**Setting the band gap of LiTaO3 (R-3c) through the share of Li replaced by Na**

Take LiTaO3 (R-3c). We change its share of Li replaced by Na until the band gap is 3.028 eV, within 0.030 eV. The calculations are PBEsol, done in SIESTA 5.4.2. Before these calculations, the crystal structures had been relaxed. The method for that was r2SCAN. The catch is that runs exist for 0, 25, 50, 75 and 100 % and for nothing in between.

We start at 50 %. The result is 2.892 eV. We are below the target. To learn which way to move, we run at 75 %. The result is 2.767 eV. A linear estimate from the last two points puts the target near 23 %. We run at 25 %, the closest available setting. That gives 3.029 eV. This is close enough to 3.028 eV. We are done, after three runs.